Among 11 crystals that contain selenium, one with a longitudinal speed of sound of 1.830 km/s is sought, within 0.080 km/s. The candidates are calculated one by one with PET-MAD-S 1.6 in UPET. Earlier calculations give the volume per atom for every candidate. They are listed here.

| candidate | structure | volume per atom (Å³) |
|---|---|---|
| Ge2Se3S | C2 | 27.1 |
| Mg4Te2SeS | Cm | 28.8 |
| Zn4TeSe3 | Amm2 | 24.1 |
| Bi2SeSI2 | Pmc2_1 | 33.9 |
| MoTeSe | Pmn2_1 | 21.7 |
| CaAlGaSe4 | I-4 | 26.9 |
| Ba3GeSe4 | Pm-3m | 33.7 |
| Zr2SeC | R-3m | 16.6 |
| ZnHgSeS | P3m1 | 24.3 |
| Li2AsPSe4 | P1 | 22.3 |
| Hg6Se5S | P3m1 | 29.2 |

The choice of candidate relies on earlier results for crystals that contain selenium. In those results, the longitudinal speed of sound is mostly lower where the volume per atom is larger.

For Li2AsPSe4, the first candidate, the longitudinal speed of sound is 3.157 km/s.

This is too high. So a crystal with a larger volume per atom is next: Mg4Te2SeS, with 28.8 Å³. It gives 4.378 km/s.

Mg4Te2SeS did not follow the tendency. Its result is further from the target. The volume per atom is not the whole story, and the search goes on. Since the result is too high, the next candidate has a larger volume per atom. For Bi2SeSI2 (33.9 Å³), we obtain 1.810 km/s.

This crystal reaches 1.830 km/s within the tolerance. The search stops here.